Question: at which share of Ru replaced by Fe does the volume per atom of ZnRu2Ge (P4/mmm) reach 13.763 Å³, within 0.040 Å³? Calculations with PBE in VASP answer it. Only the following settings are available: 0, 25, 50, 75 and 100 %.

The search begins at 100 %, with a result of 12.154 Å³. The first run used a setting at one end of the range. Its result was too low. Only settings on one side remain. The next run uses 75 % and gives 12.816 Å³. From the last two runs, a straight line puts the target at about 39 %. At 50 % the value is 13.280 Å³. A straight line through the last two runs reaches the target at about 24 %. The nearest available setting is 25 %. It gives 13.691 Å³. Right direction, too short a step. So 0 % is next. Result: 13.875 Å³. The search ends without a match. The target 13.763 Å³ falls between the results for 0 % and 25 %, two neighbouring settings. Neither lies within the tolerance. 25 % comes closest, at 13.691 Å³. Linear interpolation puts the target near 15 %.